This search looks for the biaxial strain in the (111) plane that gives Sn (diamond) a density of 5.64 g/cm³ ± 0.01 g/cm³. The runs are made with PBEsol in SIESTA. Runs are possible only at -1, 0, +1 and +2 %.

The first run is at +2 % and gives 5.41 g/cm³. So far the value is too low. It is known that stretching a crystal usually lowers its density. This points to +1 % as the next setting. The result is 5.49 g/cm³.

A straight line through the last two runs reaches the target near −0.9 %. The nearest available setting is −1 %, which gives 5.64 g/cm³. This is within the tolerance of the target. The search ends with three runs in total.